**Finding the biaxial strain in the (010) plane that gives WMoN2 (Pmm2) a chosen density**

The goal is the biaxial strain in the (010) plane at which WMoN2 (Pmm2) has a density of 12.749 g/cm³, to within 0.020 g/cm³. Each run uses LDA in VASP. The available settings are -1, -0.5, 0, +0.5 and +1 %. No others can be computed.

Start at 0 %. This gives 12.922 g/cm³. The result is too high, and stretching a crystal usually lowers its density. So +0.5 % is the next setting. It yields 12.839 g/cm³.

A straight line through the last two results points to +1.04 %. The nearest setting we can use is +1 %. It gives 12.755 g/cm³. The target is 12.749 g/cm³, and this result lies within the tolerance. We stop here.

Below is every run so far, listed in order of execution.

```
strain (%)  density (g/cm³)
0                    12.922
0.5                  12.839
1                    12.755
```